Which of 13 crystals of space group R-3m that contain tantalum has a density of states near the Fermi level of 1.639 states/eV per atom, within 0.030 states/eV per atom? The density of states near the Fermi level is calculated with PBE in GPAW, one candidate at a time. Geometries: taken from a prior relaxation with PBEsol.

Each candidate's mean atomic mass, known beforehand, is listed below.

```
candidate,mean atomic mass (u)
TaSiGe2,89
HfTaC2,96
TaMo4,113
Zr2Ta3,145
Ta2BP,101
TiTaC2,63
TaSiB2,58
TaMoC2,75
ScTaC2,62
TaSiC2,58
TaMo,138
TiTaSi2,71
ZrTaC2,74
```

In earlier results for crystals of space group R-3m that contain tantalum, a higher density of states near the Fermi level was mostly found together with a higher mean atomic mass. This steers the choice.

Began with TaSiB2 and got 0.505 states/eV per atom.

Too low, so next a crystal with a higher mean atomic mass: Zr2Ta3 (mean atomic mass 145 u), which gives 1.626 states/eV per atom.

This crystal meets the target of 1.639 states/eV per atom. Search ended after two runs.